There are 10 crystals of four elements to choose from. We want one with a volume per atom of 15.9 Å³, give or take 0.2 Å³. We calculate one candidate at a time with PBE+U in VASP. For each candidate, the mean atomic mass is known in advance. The values are listed here.

```
candidate,mean atomic mass (u)
NaLiMnF4 (P4_122),23
Li4TiNi3O8 (C2/m),24
SrCr2Co2O8 (R-3),34
CsRb2Ni3F9 (R-3m),43
K2CoNiF6 (Fm-3m),31
SrCo2B2O6 (I-42m),29
Rb2FeAgF6 (I4/mmm),45
Y2MnNiO6 (P2_1/c),39
Eu2Co4Si3Ge (P4mm),70
La2TiMnO7 (Cmc2_1),45
```

I used a trend from earlier results for crystals of four elements. In these, a higher mean atomic mass mostly comes with a larger volume per atom.

We start with Li4TiNi3O8. The result is 8.9 Å³. That value is too low. We move to a higher mean atomic mass and take Eu2Co4Si3Ge, whose mean atomic mass is 70 u. The result is 16.3 Å³. This is too high. So we pick a crystal with a lower mean atomic mass: Rb2FeAgF6, with 45 u. It gives 17.1 Å³. For Rb2FeAgF6, the result went the wrong way. The rule of thumb does not hold here. The mean atomic mass alone does not decide the result. The search goes on. Since the result is too high, we look for a lower mean atomic mass. SrCr2Co2O8 has 34 u. Its result is 12.2 Å³. We draw a straight line through the last two results. It meets the target at a mean atomic mass of about 42 u. The nearest remaining crystal is CsRb2Ni3F9 (43 u). Its result is 16.0 Å³. That matches the target of 15.9 Å³ within the tolerance. The search ends with this crystal.